For Al4Se3S (P3m1), the biaxial strain in the (0001) plane required for a minimum direct gap of 2.00 eV within 0.03 eV is located by successive PBE+D3(BJ) runs in GPAW. Calculations are available only at the following settings: -0.8, 0, +0.8 and +1.6 %.

An initial run at 0 % gives 2.20 eV. This is above the target. A second run at -0.8 % establishes the direction and gives 2.38 eV. From a straight line through the last two runs, the target lies at about +0.89 %. The run at +0.8 %, the closest available setting, gives 2.01 eV. The target of 2.00 eV is thus reached within tolerance after three runs.